Biaxial strain in the (001) plane required for a target volume per atom in Fe5Ni4Pt3 (Pm)

This search looks for the biaxial strain in the (001) plane that gives Fe5Ni4Pt3 (Pm) a volume per atom of 12.259 Å³, with a tolerance of 0.030 Å³. All runs use PBEsol in the unnamed plane-wave code. The available settings are limited to -2.4, -1.2, 0, +1.2 and +2.4 %.

The search starts at +2.4 %, which gives 12.454 Å³. It is known that stretching a crystal usually gives it more volume. The value so far being too high, 0 % was chosen next and gave 12.080 Å³.

By a straight line through the two latest values, the target lies at about +1.1 %. At +1.2 %, the nearest setting, the result is 12.262 Å³. The value is close enough to the target, so no further run is needed. The search took three runs.